Target: a volume per atom of 10.44 Å³ for SiC (zinc blende), within 0.01 Å³. The setting varied is biaxial strain in the (001) plane, and the volume per atom is calculated with EDIP using LAMMPS. Only the following settings can be checked: 0, +0.5, +1 and +1.5 %.

Run 1 was made at +1 % and gave 10.51 Å³. Current result: too high. It is known that stretching a crystal usually gives it more volume. That points to +0.5 %, which gives 10.44 Å³. Since this is within tolerance, the search ends after two runs.